CaPd2Ge2 (I4/mmm): adjusting the biaxial strain in the (001) plane to obtain a set density

Using PBE in GPAW 26.7.0, we searched for the biaxial strain in the (001) plane at which the density of CaPd2Ge2 (I4/mmm) came to 6.929 g/cm³, within 0.010 g/cm³. The only settings at which runs could be carried out were -1.5, 0, +1.5 and +3 %.

At 0 %, the first calculation gave 6.850 g/cm³.

At this point the value was too low. From physics, stretching a crystal usually lowers its density. Following this, -1.5 % was run next and gave 6.934 g/cm³.

This was within the tolerance of the target, so the search ended.